**Candidates for a given minimum direct gap among crystals that contain titanium**

The question addressed is which of 12 crystals that contain titanium has a minimum direct gap of 2.2 eV, within 0.1 eV. The minimum direct gap is calculated one candidate at a time with BLYP in SIESTA.

Values of mean nearest-neighbour distance from earlier calculations are given below for each candidate.

| candidate | structure | mean nearest-neighbour distance (Å) |
|---|---|---|
| TiO2 | P4_2/mnm | 1.98 |
| PbTiO3 | cubic perovskite | 2.17 |
| ZrTiO4 | P-4m2 | 2.00 |
| HfTiO4 | P-4m2 | 2.00 |
| TiGeO4 | F-43m | 1.78 |
| SrTiO3 | cubic perovskite | 2.15 |
| ZrTiO4 | I4_1/amd | 1.88 |
| MgTi2O5 | Pmmn | 1.88 |
| ZrTiPb2O6 | R3m | 2.09 |
| TiSiO4 | F-43m | 1.68 |
| TiO2 | P4_2/nmc | 1.91 |
| MgTi2O5 | Cmcm | 1.91 |

The selection is guided by a trend seen in earlier results for crystals that contain titanium: where the mean nearest-neighbour distance is larger, the minimum direct gap is mostly smaller.

1. A first calculation was made for MgTi2O5 (Cmcm), giving 2.8 eV.
2. That is too high, so the next candidate should have a larger mean nearest-neighbour distance: ZrTiO4 (P-4m2), with a mean nearest-neighbour distance of 2.00 Å. It gives 2.4 eV.
3. The last result lies above the target, which points to a crystal with a larger mean nearest-neighbour distance. SrTiO3, at 2.15 Å, produces 2.2 eV.

With this result, the crystal sought is identified, and the search is stopped.